The search here runs through 9 films with (110) faces, looking for an ionisation energy of 5.26 eV within 0.06 eV. Each candidate is calculated in turn with PBE+D3, using CP2K 2026.2. These values rest on structures that had already been relaxed with a different method, PBEsol.

For every candidate, the band gap is known from previous calculations:

\begin{tabular}{lrrr}
\hline
candidate & crystal structure & film & band gap (eV) \\
\hline
Cd2Ge2As3P(110) & – & 8 Å, P at the surface & 0.701 \\
AlN(110) & – & 9 Å, Al at the surface & 1.101 \\
InAs(110) & zinc blende & 19.4 Å & 0.370 \\
MgZnO2(110) & P4/mmm & 10.6 Å & 1.311 \\
SnSiO4(110) & C222\_1 & 15.3 Å & 2.613 \\
RbK2Cl3(110) & I4/mmm & 12.7 Å & 4.973 \\
Cs2RbI3(110) & I4/mmm & 11.3 Å & 3.809 \\
InCuSe2(110) & I-42d & 6.1 Å & 0.692 \\
Cd2Ge2As3N(110) & – & 8 Å, N at the surface & 0.564 \\
\hline
\end{tabular}

Among films with (110) faces, a larger band gap has mostly gone together with a higher ionisation energy in earlier results, and that pattern guides the search.

A calculation for RbK2Cl3(110) opens the search and yields 6.15 eV. Too high, then. Next is Cs2RbI3(110), whose band gap of 3.809 eV is smaller, and it yields 5.23 eV. This is the crystal the search was looking for, found after two runs.